The task is to find the pressure that gives Cu5Br4F (I4/mmm) a volume per atom of 18.074 Å³ within 0.100 Å³. Each run is a PET-OMat-S calculation in UPET. Runs are restricted to the following settings: 0, 3, 6 and 9 GPa.

I started at 0 GPa, which gives 19.214 Å³.

So far the value is too high. The next setting follows from the fact that pressure lowers the volume per atom, which points to 3 GPa. Its result is 18.124 Å³.

With this result inside the tolerance, the search is complete after two runs.